Aim: among 13 crystals that contain yttrium, find one with an effective electron mass of 1.241 mₑ (tolerance 0.040 mₑ). Each candidate is calculated in turn with PBEsol, using the unnamed plane-wave code.

From previous calculations, the band gap of each candidate is as follows.

| candidate | band gap (eV) |
|---|---|
| YAlAsP (Pmm2) | 0.47 |
| YGa2BN4 (Cm) | 1.12 |
| LuYIn2O6 (Imm2) | 1.95 |
| LuYAl2O6 (I-42m) | 3.76 |
| Y2Sc2GaIn2N7 (Imm2) | 1.21 |
| YSc8Ga2InN12 (C2/m) | 0.35 |
| YAl2InO6 (Cm) | 2.64 |
| YSc2GaN4 (I4/mmm) | 0.44 |
| Y2ScGaN4 (Pm) | 1.55 |
| Cs2LiYCl6 (Fm-3m) | 4.84 |
| YGaP2 (P3m1) | 0.72 |
| LaYSiGeO7 (P1) | 4.33 |
| YScAl2O6 (Imm2) | 3.87 |

Within crystals that contain yttrium, earlier results suggest that a larger band gap mostly means a larger effective electron mass. Candidates picked with that in mind.

First candidate: LuYAl2O6, effective electron mass 0.684 mₑ.

Going to a larger band gap because the value is too low: Cs2LiYCl6, band gap 4.84 eV, result 1.228 mₑ.

This crystal meets the target of 1.241 mₑ. Search ended after two runs.